# A search for Debye temperature among crystals of space group Imm2 that contain arsenic

The aim is to find, among 11 crystals of space group Imm2 that contain arsenic, one with a Debye temperature of 518 K, give or take 10 K. Candidates are calculated one by one with PBEsol in Quantum ESPRESSO 7.5. Here is the mean nearest-neighbour distance for each candidate, taken from earlier calculations.

```
candidate   mean nearest-neighbour distance (Å)
In3SbAsP                                   2.64
AlGa2As2P                                  2.41
Al3In2As4P                                 2.47
B3SbAsP                                    2.06
Al2BAsP2                                   2.13
Al2InAsP2                                  2.41
Ga3SbAsP                                   2.46
Al2GaSb2As                                 2.53
B3Sb2As                                    2.14
AlGa2SbAs2                                 2.50
Al3SbAsP                                   2.46
```

Earlier results for crystals of space group Imm2 that contain arsenic show that those with a larger mean nearest-neighbour distance mostly have a lower Debye temperature, which helps guide the choice.

We start with Al2BAsP2. Its Debye temperature comes out at 550 K.

The result is above the target. Moving to a larger mean nearest-neighbour distance, we try AlGa2As2P (2.41 Å), which gives 376 K.

A straight line through the last two results puts the target at a mean nearest-neighbour distance of about 2.18 Å. Of the crystals left, B3Sb2As comes nearest, at 2.14 Å, and gives 523 K.

That is a match, which ends the search after three runs.